## Selecting one of the crystals of space group Cm that contain sulfur by its Young's modulus

I looked for a crystal among 13 crystals of space group Cm that contain sulfur with a Young's modulus of 84 GPa, within 1 GPa, calculating the Young's modulus for one candidate at a time with Stillinger-Weber in LAMMPS 22 Jul 2025. For reference, the candidates and their volume per atom, known from earlier calculations, are:

```
candidate,volume per atom (Å³)
Zn3CdTe2SeS,26.050
Cd2Hg2SeS3,25.699
Zn2CdTe2S,26.939
Zn5CdTe2Se3S,24.987
Zn2Hg3Se2S3,23.999
Zn3Te2S,25.452
Cd3Hg3SeS5,25.452
Zn2Cd3HgS6,23.098
CdHg4Te4S,31.777
ZnCd4S5,23.741
Cd5SeS4,25.383
Cd3Hg3Se2S4,25.916
Zn4Te3S,26.092
```

I picked the next candidate using a trend seen in earlier results for crystals of space group Cm that contain sulfur, where those with a larger volume per atom mostly have a lower Young's modulus.

1. The Young's modulus of Cd3Hg3SeS5, the first candidate, is 79 GPa.
2. Since the result falls short of the target, the next candidate has a smaller volume per atom. I took Zn5CdTe2Se3S (24.987 Å³) and obtained 84 GPa.

The search therefore ends here, with this crystal as the one sought.